At which biaxial strain in the (001) plane does the band gap of ZrHfSi2O8 (I-4m2) reach 4.93 eV, to within 0.01 eV? Calculations with LDA in GPAW are used to find out. The geometries were not relaxed with the method used here but beforehand with PBEsol. A run may be requested at -4.5, -3, -1.5 and 0 %, but not at any other setting.

The first run, at 0 %, gives 4.73 eV. With the first run already at an end of the range and its value too low, there was just one direction left to go. Moving that way to -1.5 % gave 4.83 eV. Drawing a straight line through the last two results, we expect the target at about -3.0 %. The nearest setting we can use is -3 %. It gives 4.93 eV. That is close enough to the target to count, and the search ends here.